## Finding the biaxial strain in the (010) plane that gives Si3Ge3N8 (C2) a chosen minimum direct gap

We want to find the biaxial strain in the (010) plane at which Si3Ge3N8 (C2) has a minimum direct gap of 2.82 eV, give or take 0.02 eV. To get there we run PBEsol calculations in Quantum ESPRESSO. The list of possible settings is short: -2, -1, 0, +1 and +2 %. Nothing outside that list can be run.

A first run at 0 % gives 3.03 eV. That is too high, and from one run we can't tell which way to go. So we try -2 % as well, which gives 3.16 eV. That made things worse, which tells us to go the other way. At +2 % we get 2.81 eV. That is within the tolerance of the target, so the search ends here.